**Finding the strain along [1-100] under uniaxial stress that gives Zr6FeTe2 (P-62m) a chosen volume per atom**

To find the strain along [1-100] under uniaxial stress for which the volume per atom of Zr6FeTe2 (P-62m) is 21.51 Å³ (within 0.02 Å³), I ran a series of PET-OMat-S calculations in UPET. Only -3, -1.5, 0, +1.5 and +3 % can be used as settings.

Starting at +1.5 %, I obtain 21.41 Å³.

The value so far is too low. Since stretching a crystal usually gives it more volume, I moved to +3 %, which gave 21.51 Å³. That is close enough to the target of 21.51 Å³, and no further runs were needed.